We look for the pressure at which NbO2 (rutile) has a change in volume per atom of -2.57 %. A result within 0.20 % of this counts as a match. All runs use PET-OMat-S in UPET 0.3.1. We cannot choose any setting we like here. The only ones we can run are 3, 6, 9 and 12 GPa.

Our first calculation is at 9 GPa, and the result is -3.58 %. The result is lower than we want, but one run cannot tell us the direction to take. We therefore make a second run at 12 GPa, which gives -4.65 %.

A straight line through the last two runs reaches the target at about 6.2 GPa. The nearest setting available is 6 GPa, and it gives -2.45 %. This is within the tolerance, so we stop. In total the search needed three runs.

The following table gathers the runs we have just walked through, from first to last.

```
pressure (GPa),change in volume (%)
9,-3.58
12,-4.65
6,-2.45
```